Which of 12 crystals of the Cu3Au type that contain platinum has a lattice parameter a of 3.960 Å, within 0.007 Å? We calculate the lattice parameter a with PBE in CP2K, one candidate at a time.

Each candidate is listed with its mean atomic mass, which is known beforehand.

| candidate | mean atomic mass (u) |
|---|---|
| Pt3Sn | 176.0 |
| Pt3Pb | 198.1 |
| TiPt3 | 158.3 |
| Pd3Pt | 128.6 |
| LuPt3 | 190.1 |
| InPt3 | 175.0 |
| Ag3Pt | 129.7 |
| PdPt3 | 172.9 |
| Ni3Pt | 92.8 |
| AlPt3 | 153.1 |
| PtMo3 | 120.7 |
| CdPt3 | 174.4 |

For crystals of the Cu3Au type that contain platinum, earlier results suggest that the lattice parameter a is mostly larger where the mean atomic mass is higher. We use this as a guide.

First, CdPt3 is calculated, with a result of 4.045 Å.

The result is too high. Going to a lower mean atomic mass leads us to AlPt3 (mean atomic mass 153.1 u), with a result of 3.916 Å.

A linear estimate from the last two results places the target near a mean atomic mass of 160.4 u. The nearest remaining candidate is TiPt3 (158.3 u), which yields 3.950 Å.

The result is too low. Going to a higher mean atomic mass leads us to PdPt3 (mean atomic mass 172.9 u), with a result of 3.962 Å.

That is within the tolerance, so the search ends with this crystal.